**Which biaxial strain in the (110) plane gives RbKIBr (P4/mmm) the minimum direct gap I want**

I wanted the biaxial strain in the (110) plane at which RbKIBr (P4/mmm) has a minimum direct gap of 4.683 eV, to within 0.006 eV. To find it, I ran r2SCAN in Quantum ESPRESSO. The crystal structures were relaxed with PBEsol before these calculations. Runs are possible at -1.6, -0.8, 0, +0.8 and +1.6 % and at no other settings.

First run: +1.6 %, result 4.620 eV. The next run uses 0 % and gives 4.685 eV. I chose it because the first run, made at the extreme setting, gave a result that was too low, so only settings on one side were left. This run meets the target. The answer is 0 %, giving 4.685 eV.